This search looked for a formation energy of -0.5283 eV/atom, within 0.0500 eV/atom, among 14 crystals of space group Cm. The formation energy was computed candidate by candidate with PBEsol in Quantum ESPRESSO.

Each candidate's mean nearest-neighbour distance, as obtained in earlier calculations, is given in the following table.

| candidate | mean nearest-neighbour distance (Å) |
|---|---|
| Si2GeC | 2.0226 |
| AlGa4P4N | 2.1859 |
| AlGaPN | 2.0538 |
| TaNb5N10 | 1.9867 |
| AlGa3Sb2As2 | 2.5042 |
| WMoAsP3 | 2.3040 |
| B6SbN5 | 1.6111 |
| TaNbCN | 2.1890 |
| ScGaO3 | 1.9431 |
| Ga6P5N | 2.1191 |
| AlGaSbAs | 2.5073 |
| GaAlN2 | 1.9078 |
| Al4InSb5 | 2.6744 |
| MgZn2Cd2HgO6 | 2.0417 |

For crystals of space group Cm, earlier results indicated that the formation energy was mostly higher when the mean nearest-neighbour distance was larger. Candidates were picked on that basis.

Candidate 1, Si2GeC, gave a formation energy of 0.1674 eV/atom.

The result lay above the target. The next candidate, B6SbN5, had a smaller mean nearest-neighbour distance (1.6111 Å) and gave -0.5544 eV/atom.

After two runs, B6SbN5 gave -0.5544 eV/atom, meeting the target of -0.5283 eV/atom.